### Shear strain between [110] and [001] as a means of setting the maximum zone-centre phonon frequency without LO shift of BaZrO3 (cubic perovskite)

Using the unnamed code and PBEsol, a series of runs was performed on BaZrO3 (cubic perovskite) to locate the shear strain between [110] and [001] at which its maximum zone-centre phonon frequency without LO shift equals 507 cm⁻¹ within 1 cm⁻¹. Only the following settings can be computed: 0, +1.5, +3 and +4.5 %.

The first run, at 0 %, gives 502 cm⁻¹. The value from the first run, taken at an end of the range, was too low. Since the search cannot go further in that direction, it proceeds to +3 %, where the value is 511 cm⁻¹. A straight line through the last two runs reaches the target at about +1.7 %. The nearest available setting, +1.5 %, gives 507 cm⁻¹. This agrees with the target of 507 cm⁻¹ within the tolerance, and the search ends after three runs.